The question here is which of 13 crystals that contain oxygen reaches a volume per atom of 26.8 Å³, give or take 0.6 Å³. We calculated the volume per atom one candidate at a time, using PBE+D3(BJ) in VASP 6.6.1. The table below lists the mean atomic mass of each candidate, which we already know.

| candidate | mean atomic mass (u) |
|---|---|
| SiPbO3 (Cmcm) | 56.7 |
| CdCuO2 (P4/mmm) | 52.0 |
| AlGaBi2O6 (R3) | 61.1 |
| Bi2TeSeO (R3m) | 128.1 |
| GaHgO2 (P4mm) | 75.6 |
| CdO (rock salt) | 64.2 |
| ZnPO3 (R3) | 28.9 |
| AlCuO2 (P4/mmm) | 30.6 |
| Mg3ZnO4 (P4/mmm) | 25.3 |
| KHg3O2 (Pmma) | 112.1 |
| CdBiClO2 (P2_1/m) | 77.8 |
| HfWO4 (P-6m2) | 71.1 |
| ZnSnO2 (Pmm2) | 54.0 |

Earlier results for crystals that contain oxygen show that those with a higher mean atomic mass mostly have a larger volume per atom. We used this to guide which candidate to try.

First we calculated ZnPO3: 14.5 Å³.

This is lower than we want, so we went to KHg3O2, whose mean atomic mass of 112.1 u is higher. We get 26.7 Å³.

This matches 26.8 Å³ within the tolerance, so the search is over.